Target shear modulus among crystals of space group Cm

One candidate at a time, PET-OMat-S calculations in UPET give the shear modulus of 12 crystals of space group Cm, until one reaches 73 GPa within 4 GPa.

Earlier calculations provide the volumes per atom below for the candidates.

| candidate | volume per atom (Å³) |
|---|---|
| Ta5WC2N4 | 11.62 |
| TaNbW2Si5 | 15.04 |
| Al6PN5 | 12.01 |
| Y2Sc3InP6 | 20.64 |
| GePb6C | 30.83 |
| TaNb3Sb2As2 | 19.65 |
| NbVW2Si5 | 14.20 |
| Cd6TeSe2S3 | 28.96 |
| SrCa5Li3Pt3 | 28.53 |
| Si9Ge | 20.70 |
| Ta3SbN4O4 | 13.81 |
| Al2In6SbN7 | 16.43 |

For crystals of space group Cm, earlier results show that a larger volume per atom mostly goes with a lower shear modulus, and the choice of candidates follows this.

The first candidate is Al6PN5, with a shear modulus of 90 GPa.

The value is above the target. A candidate with a larger volume per atom, NbVW2Si5 at 14.20 Å³, gives 109 GPa.

The result for NbVW2Si5 moved away from the target, against the rule of thumb, so the volume per atom does not decide alone. The search continues. To lower the result, TaNb3Sb2As2 is chosen for its larger volume per atom of 19.65 Å³. It gives 73 GPa.

With the target of 73 GPa met within tolerance, this crystal ends the search. In total, three runs were made.